For MgH2 (rutile), we look for the shear strain between [001] and [100] at which the band gap equals 3.50 eV to within 0.01 eV. Each run uses WC in GPAW. The setting can take the values 0, +2.25, +4.5 and +6.75 %, and runs at intermediate settings are not possible.

Starting from 0 %, the calculation returns 3.53 eV. Run one was made at the edge of the available settings. Its value was too high, which leaves settings on one side only. Setting +2.25 % comes next and gives 3.50 eV. With this, the target is met and the search is complete.